This entry searches 9 crystals of three elements for one whose minimum direct gap is 2.67 eV to within 0.20 eV. Candidates are calculated one after another with HSE06@PBE, using GPAW 26.7.0. All structures were first relaxed with PBE, and the properties were then calculated on those geometries. The following table lists the candidates with the mean atomic mass of each, taken as known.

```
candidate,structure,mean atomic mass (u)
BiSbSe3,Pnma,113.53
BaZnSe2,P3m1,90.16
Cs2PbCl6,Fm-3m,76.19
Zr3HfO8,P1,48.35
Hf3SnO8,Amm2,65.18
Si2Ge3Sn,Imm2,65.46
LiPF6,R-3,18.99
LiAgH2,Pmn2_1,29.21
LiYS2,R-3m,39.99
```

Within crystals of three elements, previous results suggest that a higher mean atomic mass usually comes with a smaller minimum direct gap, so the mean atomic mass serves as a guide.

The calculation for Zr3HfO8, the first candidate, yields a minimum direct gap of 5.66 eV. Since the result lies above the target, the next candidate should have a higher mean atomic mass. The crystal Cs2PbCl6, with 76.19 u, gives 2.55 eV. With this the result falls inside the tolerance, which identifies the crystal that was looked for.